We want to find the biaxial strain in the (001) plane at which the mean nearest-neighbour distance of Cd2Sn2TeSe3 (Pmmm) reaches 2.972 Å, within 0.001 Å. We answer this with calculations using PBE in VASP. The runs are limited to 0, +0.75, +1.5 and +2.25 %.

The first run is at 0 %. It gives 2.948 Å. It is known that stretching a crystal usually moves its atoms apart. The current value is too low, so the next setting was +0.75 %. This run gave 2.956 Å. A straight line through the last two runs reaches the target at about +2.25 %. The nearest setting we can use is +2.25 %. It gives 2.972 Å. So the target of 2.972 Å is met within the tolerance. It took three runs.